# Finding the biaxial strain in the (0001) plane at which LiNbS3 (R3c) reaches the wanted minimum direct gap

I wanted to find the biaxial strain in the (0001) plane at which LiNbS3 (R3c) has a minimum direct gap of 0.871 eV (tolerance 0.006 eV), so I ran the unnamed code with PBE at several settings. Of all the settings, only -4.5, -3, -1.5 and 0 % are open to me for runs.

At 0 %, the first result was 1.003 eV.

The value from my first run was too high, and that run had used the last setting available in that direction. That left one side only, so I tried -1.5 % and got 0.964 eV.

A straight line through the last two runs reaches the target at about -5.1 %. The nearest setting I could use was -4.5 %, and it gave 0.874 eV.

That falls within the tolerance, so I did not need further runs. It took three runs in all.